## Controlling the band gap of Li8S3O (Pm-3m) through the biaxial strain in the (001) plane

Calculations with PBE in FLEUR were used to establish the biaxial strain in the (001) plane at which Li8S3O (Pm-3m) attained a band gap of 2.96 eV, with a tolerance of 0.01 eV. The grid of settings comprised 0, +0.75, +1.5 and +2.25 % only.

The search began at 0 %, where the value was 3.03 eV. A value that was too high came from the first run, which used an extreme setting. The remaining settings all lay on one side, so +1.5 % was taken next, with a result of 2.95 eV. This agreed with the target of 2.96 eV within the tolerance, and no more runs were needed after two runs.